Here we have 10 crystals that contain nitrogen, and we want the one whose shear modulus is 143 GPa, give or take 5 GPa. The shear modulus of each candidate gets calculated with PET-MAD-S 1.6 in UPET 0.3.1, one after the other. So we start from what earlier calculations give for the formation energy of each candidate:

```
candidate   structure  formation energy (eV/atom)
Ta8CN7             Pm                       −0.87
Zr3HfMo2N6      P-3m1                       −1.18
BaGe6N8          Imm2                       −0.39
Ta5VN6            P-6                       −1.26
HfMo3N4         P-6m2                       −0.67
Hf3Ti2MoN6      P-62m                       −1.68
Ga3SbPN          P3m1                       −0.09
ZnH8Br2N4        C2/m                       −0.39
ScInN2       I4_1/amd                       −1.06
ScV2IN2         P-6m2                       −0.86
```

Going by earlier results for crystals that contain nitrogen, those whose formation energy is higher mostly have a shear modulus that is lower. That steers the next pick.

Our first calculation is for ScV2IN2, which comes to 70 GPa. This undershoots. The search turns to Ta5VN6, whose formation energy is lower at −1.26 eV/atom. The result is 163 GPa. A linear estimate from the last two results suggests a formation energy of roughly −1.17 eV/atom. The nearest remaining candidate is Zr3HfMo2N6, with −1.18 eV/atom, and it gives 145 GPa. So the search is over, since this crystal is the one being looked for.